The pressure required for a target volume per atom in SrScCu10 (P6/mmm)

We sought the pressure at which the volume per atom of SrScCu10 (P6/mmm) reaches 13.5 Å³ within 0.1 Å³, using PBE calculations in GPAW 26.7.0. Calculations are available only at the following settings: 0, 4, 8 and 16 GPa.

We began at 4 GPa, which yields 14.7 Å³.
Because pressure lowers the volume per atom, a value that is too high indicates on which side the target lies. The next run was therefore made at 16 GPa and yielded 13.5 Å³.
This lies within the tolerance of the target value, and the search therefore stops here.